We want to find, among 9 crystals that contain hafnium, a crystal whose formation energy is -2.8866 eV/atom, allowing 0.1000 eV/atom. The formation energy is calculated for one candidate after another with PBEsol in GPAW 26.7.0. We already know the mean atomic mass of all candidates, as follows.

| candidate | mean atomic mass (u) |
|---|---|
| CaHfAl2O6 (R32) | 36.9 |
| Hf2GaPt (Pmmm) | 155.4 |
| HfTiSe4 (P-4m2) | 90.4 |
| Hf3C2 (P4/mbm) | 111.9 |
| Hf2TiNbO8 (Pmmm) | 52.1 |
| HfNb5Ge3C3 (P3m1) | 74.7 |
| Cs4ZrHfIBr11 (Cm) | 100.4 |
| Sr2HfSnO6 (Pmna) | 56.8 |
| HfTiO4 (I4_1/a) | 48.4 |

Earlier results for crystals that contain hafnium show that those with a higher mean atomic mass mostly have a higher formation energy, and this guides the choice. For HfNb5Ge3C3, the first candidate, the formation energy is 0.1691 eV/atom. Since the value is too high, we pick a candidate with a lower mean atomic mass. That is CaHfAl2O6, at 36.9 u, which yields -3.1126 eV/atom. If we draw a straight line through the last two results, the target falls at a mean atomic mass of roughly 39.5 u. The closest candidate left is HfTiO4, at 48.4 u, which yields -3.3181 eV/atom. HfTiO4 did not behave as the rule of thumb predicts, since its result moved away from the target. So the mean atomic mass is not everything, and we continue. Since the value is too low, we pick a candidate with a higher mean atomic mass. That is Sr2HfSnO6, at 56.8 u, which yields -2.8747 eV/atom. Sr2HfSnO6 meets the target with -2.8747 eV/atom, after four runs.